The question is which of 11 sulfur vacancies in crystals that contain sulfur has a defect formation energy of 2.03 eV, within 0.06 eV. The defect formation energy is calculated with PBE+D3(BJ) in GPAW 26.7.0, one candidate at a time.

Values of the maximum shift of a host atom, known from earlier calculations, are given for each candidate in the table below.

```
candidate  crystal structure                                                                              defect  max. shift of a host atom (Å)
Ga4Te3S                 P3m1                                                         S vacancy, cell of 31 atoms                            0.1
W3MoSe3S5                 Cm                                           S vacancy (site 5 of 5), cell of 23 atoms                            0.1
Hf2TeSeS2               P3m1                                           S vacancy (site 2 of 4), cell of 35 atoms                            0.3
Mo2SeS3               Pmn2_1                                           S vacancy (site 2 of 3), cell of 23 atoms                            0.1
ZrS2               CdI2 type               S vacancy, −4.5% biaxial strain in the (0001) plane, cell of 26 atoms                            0.3
VMoS4                  P-6m2                                           S vacancy (next to 3 V), cell of 23 atoms                            0.5
ZrSeS                  P-6m2                                                         S vacancy, cell of 23 atoms                            1.1
NbMoS4                 P-6m2                                          S vacancy (next to 3 Nb), cell of 23 atoms                            0.3
W4SeS7                  P3m1                                           S vacancy (site 1 of 7), cell of 47 atoms                            0.0
MoSeS                   P3m1                                           S vacancy (site 4 of 4), cell of 35 atoms                            0.1
ZrTiSe2S2               P3m1  S vacancy (next to 3 Ti), −3% biaxial strain in the (0001) plane, cell of 23 atoms                            0.2
```

Earlier results for sulfur vacancies in crystals that contain sulfur show that those with a larger maximum shift of a host atom mostly have a lower defect formation energy, and this guides the choice of candidates.

Calculation starts with the S vacancy in Mo2SeS3, whose defect formation energy comes out at 3.43 eV. The next candidate, the S vacancy in VMoS4, has a larger maximum shift of a host atom of 0.5 Å, chosen because the last result was too high. Its result is 2.06 eV. The search therefore ends here, with this crystal as the one sought.